One at a time, candidates from 8 crystals of space group P-4m2 are calculated with PBE+D3(BJ) in Quantum ESPRESSO until one shows a minimum direct gap of 1.7 eV, within 0.1 eV. The structures entering these calculations are those obtained earlier by relaxation with PBE.

The candidates and their known mean atomic masses are as follows.

```
candidate   mean atomic mass (u)
GaAlP2                     39.66
GaAlN2                     31.18
Al3GaSb2P2                 57.02
GaAlSb2                    85.06
GaAlAs2                    61.64
CdHgS2                     94.28
Al2AsP                     39.96
MgZnTe2                    86.22
```

Since earlier results for crystals of space group P-4m2 mostly pair a higher mean atomic mass with a smaller minimum direct gap, the candidates are chosen accordingly.

The first candidate is Al3GaSb2P2, whose minimum direct gap comes out as 0.8 eV.

Since the value is too low, GaAlN2 is chosen next for its lower mean atomic mass of 31.18 u. It yields 2.7 eV.

By a linear estimate, a mean atomic mass of about 44.78 u should meet the target. Among the remaining crystals, Al2AsP lies nearest with 39.96 u. Its result is 1.5 eV.

A straight line through the last two results puts the target at a mean atomic mass of about 38.50 u. Among the crystals left, GaAlP2 comes nearest, with 39.66 u, and it gives 1.7 eV.

The result agrees with 1.7 eV within the tolerance, which identifies this crystal as the one sought.